**Search over biaxial strain in the (100) plane for a target in-plane stress in ZrHfTi2N4 (Pmmm)**

Calculations with PBEsol in VASP 6.6.1 serve to locate the biaxial strain in the (100) plane at which ZrHfTi2N4 (Pmmm) reaches an in-plane stress of 6.222 GPa, within 1.000 GPa. The available settings were limited to -2.4, -1.2, +1.2 and +2.4 %.

The first run, at −2.4 %, gives −15.438 GPa.

It is known that more stretching needs more tensile stress. With the current value too low, this points to −1.2 %, and the result there is −7.391 GPa.

Linear estimation from the last two runs gives about +0.8 %. At +1.2 %, the closest setting available, the result is 6.745 GPa.

With this value inside the tolerance, the search stops after three runs.